**Determination of the pressure that gives Co4Si3Ge (R3) the required density**

The question addressed here is which pressure gives Co4Si3Ge (R3) a density of 7.215 g/cm³, with a tolerance of 0.020 g/cm³. The answer is obtained from PBE calculations in CP2K 2026.2. Calculations are available only at the following settings: 0, 3, 6 and 12 GPa.

An initial calculation at 3 GPa yields 7.330 g/cm³.

With the value too high, the relation that pressure raises the density determines the side on which to continue. The run at 0 GPa returns 7.227 g/cm³.

This result is within the tolerance, and the search ends after two runs.